**Matching a wanted longitudinal speed of sound among crystals of space group C2/m**

Which of 9 crystals of space group C2/m has a longitudinal speed of sound of 6.29 km/s, within 0.20 km/s? To answer this, the candidates are calculated one at a time with LDA in VASP 6.6.1.

The following table collects known values. It lists the mean nearest-neighbour distance of each candidate, as found in earlier calculations.

```
candidate,mean nearest-neighbour distance (Å)
Cs5KCl6,3.348
ScInCu2O4,1.881
MgP2O6,1.581
CsK2Cl3,3.192
ScInN2,2.229
Li2TaNbN4,2.116
Sb4Te5Se,2.991
Pb2SeS,2.956
MgSiO3,1.694
```

Earlier results for crystals of space group C2/m show that those with a larger mean nearest-neighbour distance mostly have a lower longitudinal speed of sound. This guides the choice.

The first candidate is Sb4Te5Se. Its longitudinal speed of sound comes out as 3.45 km/s.

Since this is too low, Li2TaNbN4 is chosen next. Its mean nearest-neighbour distance, 2.116 Å, is smaller. It gives 6.47 km/s.

This is the crystal that was looked for. The search ends here.